For Ti5C2N3 (C2/m), the density should come to 5.295 g/cm³, within 0.005 g/cm³, and the task is to find the biaxial strain in the (001) plane that does this. Calculations are made with GFN1-xTB in tblite. For reference, the settings that can be run are 0, +0.5, +1 and +1.5 %. Values in between cannot be computed directly.

Starting at 0 %, the calculation gives 5.355 g/cm³.

So far the result is too high. It is known that stretching a crystal usually lowers its density. That points to +0.5 % as the next setting, and it gives 5.324 g/cm³.

The straight line through the two latest points crosses the target at roughly +0.97 %. At +1 %, the nearest setting, the value is 5.293 g/cm³.

This lies within the tolerance of the target, so the search ends here.

The runs described so far are listed below in the order in which they were done.

```json
[
  {"strain (%)": 0, "density (g/cm³)": 5.355},
  {"strain (%)": 0.5, "density (g/cm³)": 5.324},
  {"strain (%)": 1, "density (g/cm³)": 5.293}
]
```